**Finding the pressure that gives SnO (Pmn2_1) a chosen band gap**

Let's find the pressure at which the band gap of SnO (Pmn2_1) hits 1.28 eV, within 0.01 eV. We use GPAW 26.7.0 with local orbitals with LDA for each run. One thing to keep in mind is that the structures were relaxed with rVV10 before these calculations were done. The settings we can run are 0, 1, 2 and 3 GPa, and those are the only ones available to us.

A first run at 0 GPa gives 1.38 eV.

Starting at the edge of the available settings gave a value above what we want. Nothing lies past that edge, so the search can only continue inward, with 1 GPa. That run gives 1.28 eV. That falls within the tolerance, so we are done.